## Searching crystals of space group Pm-3m for a target density

The question here is which of the 16 crystals of space group Pm-3m comes to a density of 3.49 g/cm³, to within 0.30 g/cm³. Calculations are done one candidate at a time, with r2SCAN in VASP.

For reference, the mean atomic mass of every candidate is given below.

```
candidate  mean atomic mass (u)
CdHg3O4                    97.3
Al3InN4                    31.5
TaNb3N4                    64.5
Ti4C3N                     30.2
Ta3WC4                     96.8
CaMg3O4                    22.1
Al3RhN                     39.6
ScGa3N4                    38.8
Gd3InN                    120.1
Mg3ZnO4                    25.3
CsK3F4                     40.8
Sc3SnB                     52.9
Sn3PbSeS3                  92.3
Al8Co3Ni                   37.6
Na3TeF                     43.1
ScGe4Sn3                   86.5
```

For crystals of space group Pm-3m, earlier results link a higher mean atomic mass to a higher density in most cases, so candidates were chosen with this in mind.

1. Al3RhN is calculated first and gives 5.47 g/cm³.
2. To bring the value down, a candidate with a lower mean atomic mass is needed. CaMg3O4, whose mean atomic mass is 22.1 u, gives 3.45 g/cm³.

That matches 3.49 g/cm³ closely enough, so the search stops after two runs.